## Tuning the bulk modulus of SnS2 (Fd-3m) by share of S replaced by Se

The aim was to find the share of S replaced by Se at which SnS2 (Fd-3m) attained a bulk modulus of 29.7 GPa within 0.4 GPa. Calculations were performed with SevenNet-l3i5 in SevenNet 0.13.0. Only the settings 0, 25, 62.5, 75 and 100 % were available for the calculations.

The first run, at 75 %, gave 28.9 GPa. As the value lay below the target and its dependence on the setting was not yet known, a second point at 25 % was calculated. It gave 32.6 GPa.

A straight line through the last two runs reached the target at about 64 %. The nearest available setting, 62.5 %, gave 29.8 GPa. The target of 29.7 GPa was thus met within the tolerance, and no further runs were made.